Which of 9 crystals of space group C2 that contain oxygen has a band gap of 3.67 eV, within 0.08 eV? We calculate the band gap one candidate at a time with LDA in SIESTA. A relaxation with r2SCAN provides the crystal structures for these calculations. The following table gives the known mean atomic mass for each candidate.

```
candidate   mean atomic mass (u)
Cs2GePbO4                  76.21
K2GePbO4                   52.75
Rb2GePbO4                  64.35
Ga3AsP2O12                 29.89
WSnO5                      54.65
GeC3O8                     19.72
CdGe2SnO7                  44.40
Li2TaNbO6                  38.37
YScSi2O7                   27.46
```

The choice follows a trend from earlier results for crystals of space group C2 that contain oxygen: where the mean atomic mass is higher, the band gap is mostly smaller.

1. For YScSi2O7, the first candidate, we get 4.55 eV.
2. Too high. We therefore turn to CdGe2SnO7, whose mean atomic mass is higher at 44.40 u, and obtain 1.81 eV.
3. A linear estimate from the last two results suggests a mean atomic mass of roughly 32.90 u. The closest remaining candidate is Ga3AsP2O12, with 29.89 u, whose calculation yielded 3.71 eV.

With this result the crystal matches 3.67 eV, and the search stops after three runs.